Finding the pressure at which the Drude plasma energy of InAg3 (Cu3Au type) is 8.888 eV, within 0.030 eV, took several PBEsol calculations in VASP 6.6.1, which I describe below. Bear in mind that the calculations can be set up at 0, 5, 10, 15 and 20 GPa and at no other settings.

At 5 GPa, the first calculation came out at 8.594 eV. It was too low, and without a second point I had no idea which way to go, so I ran 15 GPa as well, giving 8.899 eV. Since this lies within the tolerance, the search was complete after two runs. Interpolating between the runs, exactly 8.888 eV would be reached at about 14.64 GPa.